The task is to locate the pressure for which the lattice parameter c of LiNbO3 (R3c) equals 13.777 Å, with a tolerance of 0.010 Å. All runs use PBE in SIESTA. Because the runs were restricted to 0, 1.5, 3 and 6 GPa, intermediate settings are not considered here.

For the first run, at 0 GPa, the value obtained is 13.980 Å.

It is known that pressure usually shortens the lattice parameters. With the current value too high, the search therefore continues at 1.5 GPa, where the result is 13.920 Å.

A linear estimate based on the last two results gives about 5.1 GPa. At 6 GPa, the nearest available setting, the value is 13.779 Å.

Since the target of 13.777 Å is met within the tolerance, the search stops here.